Of 10 films that contain zinc, one is sought whose band gap comes to 1.60 eV, within 0.07 eV. Each candidate is calculated in turn with r2SCAN in the unnamed code. The following table lists the mean nearest-neighbour distance for every candidate, taken from earlier calculations.

<table>
<tr><th>candidate</th><th>crystal structure</th><th>film</th><th>mean nearest-neighbour distance (Å)</th></tr>
<tr><td>TiZnO3(0001)</td><td>R-3</td><td>9.2 Å</td><td>1.8863</td></tr>
<tr><td>Zn2GaNO2(100)</td><td>Cmc2_1</td><td>14.4 Å</td><td>1.9121</td></tr>
<tr><td>ZnInAsTe(11-20)</td><td>R3m</td><td>10.7 Å</td><td>2.5259</td></tr>
<tr><td>ZnSb(001)</td><td>Pbca</td><td>4.0 Å</td><td>2.5151</td></tr>
<tr><td>MgZn2O3(010)</td><td>Imm2</td><td>14.7 Å</td><td>1.9355</td></tr>
<tr><td>ZnP2(100)</td><td>Pna2_1</td><td>9.2 Å</td><td>2.2259</td></tr>
<tr><td>Zn2SiO4(010)</td><td>Pbam</td><td>9.4 Å</td><td>1.8265</td></tr>
<tr><td>Zn4TeSe2S(100)</td><td>I-42m</td><td>11.4 Å</td><td>2.3494</td></tr>
<tr><td>BaZnGaPt(11-20)</td><td>R3m</td><td>8.8 Å</td><td>2.6966</td></tr>
<tr><td>Zn5Te4Se(11-20)</td><td>R3m</td><td>4.2 Å</td><td>2.5105</td></tr>
</table>

For films that contain zinc, earlier results link a larger mean nearest-neighbour distance to a smaller band gap in most cases. The choice of the next candidate follows this trend.

Starting with BaZnGaPt(11-20), the result is 0.00 eV. The result is too low. A crystal with a smaller mean nearest-neighbour distance follows, ZnP2(100) at 2.2259 Å, and gives 1.55 eV. The result lies within the tolerance, so this crystal is the one sought. The search took two runs.